The goal here is to find the biaxial strain in the (001) plane at which Fe7CoNi5Pd (P4mm) has a density of 8.585 g/cm³, within 0.008 g/cm³. We answer this with MACE-MPA-0, using MACE. The runs can only be made at the following settings: -1.5, -1, -0.5 and 0 %.

The first run, at −1.5 %, gives 8.645 g/cm³. We know that stretching a crystal usually lowers its density. With the current value too high, this points to −0.5 % as the next setting, which gives 8.560 g/cm³. The last two runs define a straight line, which crosses the target at about −0.79 %. At −1 %, the nearest available setting, the result is 8.601 g/cm³. Since −1 % and −0.5 % are neighbours and their results bracket 8.585 g/cm³ without either being close enough, no setting satisfies the tolerance. We report −1 % as the closest, with 8.601 g/cm³, and note that linear interpolation gives about −0.80 % for the target.